# TiN (rock salt): finding the pressure that gives a chosen Fermi velocity

We seek the pressure at which the Fermi velocity of TiN (rock salt) comes to 7.388 ×10⁵ m/s, within 0.010 ×10⁵ m/s. Each run is a calculation with r2SCAN in VASP. Only the settings 0, 2.5, 5, 7.5 and 10 GPa can be computed.

Starting at 7.5 GPa, we obtain 7.457 ×10⁵ m/s. The result lies above the target. A single run cannot reveal the trend, so the next run is at 2.5 GPa. The value there is 7.326 ×10⁵ m/s. A straight line through the last two runs reaches the target at about 4.9 GPa. The nearest available setting is 5 GPa, and it gives 7.393 ×10⁵ m/s. This meets the target of 7.388 ×10⁵ m/s within the tolerance. The search stops after three runs.